This section searches for the biaxial strain in the (001) plane that gives HfO2 (P4_2/nmc) a minimum optical phonon frequency of 71.00 cm⁻¹, with a tolerance of 2.00 cm⁻¹. All runs use PBEsol, as implemented in VASP. Calculations are available only at -1.6, -0.8, 0 and +0.8 %.

A first calculation at 0 % gives 93.94 cm⁻¹. This exceeds the target. A second run at -0.8 % is needed to find the direction, and it gives 108.16 cm⁻¹.

A straight line through the two latest runs meets the target at roughly +1.29 %. The next run is therefore at +0.8 %, the nearest available setting, giving 69.94 cm⁻¹. The target is reached at +0.8 %, where the value is 69.94 cm⁻¹. In total, three runs were made.